## Searching crystals of four elements for a target Fermi velocity

Using AM05 in SIESTA, we calculated the Fermi velocity for one candidate at a time in order to find which of 9 crystals of four elements reaches 4.80 ×10⁵ m/s within 0.10 ×10⁵ m/s.

Values of volume per atom for each candidate, taken from earlier calculations, are listed below.

```
candidate         volume per atom (Å³)
InBSbAs (Pmm2)                  23.163
AuSbAsCl (R3m)                  23.823
SnPbSbCl (Amm2)                 30.035
TaVRuW (F-43m)                  14.802
GaInAsN (P3m1)                  19.238
AlAgPtRu (F-43m)                14.620
TaAgPtRu (F-43m)                15.425
AuSbAsI (R3m)                   27.259
GaBSbAs (P3m1)                  19.923
```

Among crystals of four elements, earlier results show that a larger volume per atom generally goes with a higher Fermi velocity. This trend guided the choice of candidates.

The search started with GaBSbAs, yielding 8.18 ×10⁵ m/s. The result lies above the target. The next candidate, AlAgPtRu, has a smaller volume per atom (14.620 Å³) and gave 3.34 ×10⁵ m/s. A linear estimate based on the two latest results puts the target near a volume per atom of 16.220 Å³. The nearest remaining candidate is TaAgPtRu, with 15.425 Å³, which yielded 4.75 ×10⁵ m/s. As the value lies within the tolerance, this is the crystal sought, found after three runs.